At which pressure does the volume per atom of Ta2ZnO6 (C2/m) reach 11.307 Å³, within 0.080 Å³? Calculations with PBEsol in SIESTA 5.4.2 answer this. The choice is limited to 0, 5, 10, 15 and 20 GPa, since these are the only settings at which runs can be made.

A first run is made at 20 GPa. It gives 10.595 Å³.
Here the value is too low, and pressure lowers the volume per atom. This points to 15 GPa as the next setting, which yields 10.918 Å³.
Drawing a straight line through the two latest points puts the target at roughly 9.0 GPa. At 10 GPa, the nearest available setting, the result is 11.281 Å³.
This meets the target of 11.307 Å³ within the tolerance, and no further runs are needed.